# Tuning the mean nearest-neighbour distance of ZrTiS4 (P-4m2) by changing the pressure

The task was to find the pressure that brought the mean nearest-neighbour distance of ZrTiS4 (P-4m2) to 2.415 Å, within 0.003 Å. Each run was an LDA calculation done in CP2K. We could only run calculations at 0, 4, 8, 12 and 16 GPa, so we limited the search to these settings.

We started at 0 GPa and got 2.454 Å. At this point the value was too high. We knew that pressure usually brings the atoms closer together, so we chose 8 GPa as the next setting, on the side that this pointed to. It gave 2.421 Å.

That step was in the right direction but too short, so we continued to 12 GPa. It gave 2.406 Å. The search ended without a setting that worked. The target of 2.415 Å lay between the results for 8 GPa and 12 GPa, which were neighbours among the available settings, but neither result was within the tolerance. The closer one was 8 GPa, with 2.421 Å. A straight line between the two results reached the target at about 9.6 GPa.